Here's the question: at which share of Sn replaced by Sb does the lattice parameter b of SiGe5Sn4 (Imm2) reach 4.265 Å, to within 0.002 Å? We answer it with PET-MAD-S 1.6 calculations in UPET. Before guessing, remember that the setting can only be 0, 5, 12.5 and 25 %, because those are the runs we are able to do.

Our first run is at 25 %, and it returns 4.306 Å.

Look at where we started: an end of the range, and the value was already too high. Only one direction is left, so we go to 5 %, which gives 4.265 Å.

Close enough to 4.265 Å, and the search ends after two runs.